Task: find the biaxial strain in the (001) plane at which the volume per atom of AlP (zinc blende) reached 20.978 Å³, within 0.030 Å³. Calculations were run with PBEsol in GPAW. Runs were possible only at -1.2, 0, +1.2 and +2.4 %.

A first calculation at 0 % gave 20.528 Å³.
Since the value was too low and stretching a crystal usually gives it more volume, the setting was moved to +2.4 %. That run gave 20.971 Å³.
The search ended here, since the result was inside the tolerance. Total: two runs.